# Locating a specified volume per atom among crystals of space group R3m that contain selenium

The search covers 14 crystals of space group R3m that contain selenium. Target: a volume per atom of 33.0 Å³, tolerance 0.5 Å³. Each candidate is calculated separately with PET-MAD-S 1.6+D3(BJ) in UPET 0.3.1.

The mean atomic mass of each candidate is already known and is listed below.

| candidate | mean atomic mass (u) |
|---|---|
| ScSbTe2Se | 100 |
| MoTeSe | 101 |
| In2SeS | 85 |
| Cd2Hg2Te3Se | 136 |
| MgZn4Se2S3 | 54 |
| Cd5Se2S3 | 82 |
| InBiSe3 | 112 |
| Hg4Te3Se | 158 |
| In2TeSe | 109 |
| ScBiTe2Se | 118 |
| Mg7Se3S4 | 38 |
| Mg5Se2S3 | 38 |
| Zn3Be2SeS4 | 42 |
| MgZn6Se7 | 69 |

Guide for crystals of space group R3m that contain selenium: a higher mean atomic mass mostly means a larger volume per atom, according to earlier results. The first candidate is Zn3Be2SeS4, with a volume per atom of 17.8 Å³. The last value is too low. Moving to a higher mean atomic mass, the next candidate is Hg4Te3Se, with 158 u. It gives 33.4 Å³. The target of 33.0 Å³ is met by this crystal, and the search stops here.